### Matching a wanted transverse speed of sound among crystals of space group Pm-3m

Which of 14 crystals of space group Pm-3m has a transverse speed of sound of 3.465 km/s, within 0.100 km/s? We calculate the transverse speed of sound of one candidate at a time with HSE06 in the unnamed plane-wave code. For each candidate, the table lists the mean atomic mass, which is known beforehand.

```
candidate  mean atomic mass (u)
TaV3C4                    47.73
CdPb3S4                  107.78
Y3InO                     79.51
La3YO                    104.33
Y3GaO                     70.49
HfTa3CN3                  96.92
Y3CdN                     78.63
Y3MgN                     61.01
Cd3PbSe4                 107.54
HfNb3CN3                  63.91
Zr3HfCN3                  63.27
Y3AlO                     61.94
MgSc3O                    35.03
La3ScO                    95.54
```

The search draws on a trend in earlier results for crystals of space group Pm-3m. Those with a higher mean atomic mass mostly show a lower transverse speed of sound.

For Zr3HfCN3, the first candidate, the calculation returns 4.651 km/s. That is too high, so we pick a crystal with a higher mean atomic mass: HfTa3CN3, with 96.92 u. It gives 3.379 km/s. The result meets the target of 3.465 km/s, so this crystal is the answer.